This search varies the pressure for TiRu (CsCl type). The target mean nearest-neighbour distance is 2.6493 Å, within 0.0010 Å. Each run is a calculation with PBE in CP2K. Calculations can be done at 0, 2, 4 and 6 GPa and at no other setting.

The first run, at 0 GPa, gives 2.6726 Å. Result so far: too high. From physics, pressure usually brings the atoms closer together. The search therefore continues with 4 GPa, which gives 2.6565 Å. From the last two runs, a straight line puts the target at about 5.8 GPa. At 6 GPa, the closest setting, the run gives 2.6489 Å. This is close enough. The search stops.